### Matching a set elastic constant C33 among crystals that contain chlorine

Which of 11 crystals that contain chlorine has an elastic constant C33 of 143 GPa, within 6 GPa? The elastic constant C33 is calculated with MACE-MPA-0 in MACE 0.3.16, one candidate at a time.

Known mean nearest-neighbour distance of the candidates, from earlier calculations, is listed below.

```
candidate           mean nearest-neighbour distance (Å)
Cu2BiCl (R3m)                                    2.4045
Y2PCl3 (P4/mmm)                                  2.7093
Mn2NCl (P-4m2)                                   2.0320
Sn8Sb4Br3Cl (R-3m)                               3.1151
CsSnI2Cl (P4/mmm)                                3.2215
Cs3ICl2 (P-6m2)                                  3.6014
Cd2AgCCl (P4/mmm)                                2.4590
Y2Ni3SbCl (R3m)                                  2.5585
Sc2PCl3 (P4/mmm)                                 2.5667
CsRbICl (P4mm)                                   3.4304
BaMgPCl (P4/nmm)                                 2.6689
```

Earlier results for crystals that contain chlorine show that those with a larger mean nearest-neighbour distance mostly have a lower elastic constant C33. This guides the choice here.

Sn8Sb4Br3Cl is run first and yields 36 GPa. Too low, so next is Cd2AgCCl, with its smaller mean nearest-neighbour distance (2.4590 Å). It comes out at 119 GPa. The last two results, on a straight line, call for a mean nearest-neighbour distance near 2.2693 Å. Cu2BiCl comes closest with 2.4045 Å and gives 142 GPa. This is the crystal the search was for, and no further candidate is checked.